Which of the crystals that contain zirconium has the target minimum direct gap?

Among 14 crystals that contain zirconium, we want one whose minimum direct gap comes to 4.19 eV, within 0.10 eV. Calculations run one candidate at a time with rVV10 in VASP. For each candidate, the volume per atom from earlier calculations is as follows.

```
candidate         volume per atom (Å³)
ZrGeN2 (R-3m)                   13.449
ZrHfPb2O6 (P4mm)                14.803
ZrHfO4 (Pc)                     11.586
Zr3Se2S4 (P-3m1)                24.084
ZrSnSeS3 (P3m1)                 24.269
ZrSn3S8 (P-3m1)                 23.433
ZrS3 (P2_1/m)                   21.397
Zr3SeS5 (R3)                    23.650
ZrHfN2F2 (P-4m2)                11.789
ZrS2 (R-3m)                     23.243
ZrSeS (Cm)                      24.694
ZrSeS (P3m1)                    24.604
PbZrO3 (P4mm)                   15.010
MgZrO3 (I4/mcm)                 12.835
```

In earlier results for crystals that contain zirconium, the ones whose volume per atom is larger mostly have a minimum direct gap that is smaller, so the volume per atom is a useful guide here.

To start, we calculate ZrSn3S8 and get 1.37 eV.

Below the target. ZrHfN2F2 has a smaller volume per atom, 11.789 Å³, and gives 3.53 eV.

That is too low, so a crystal with a smaller volume per atom is next: ZrHfO4, whose volume per atom is 11.586 Å³. It gives 4.17 eV.

That matches the target of 4.19 eV, and the search ends after three runs.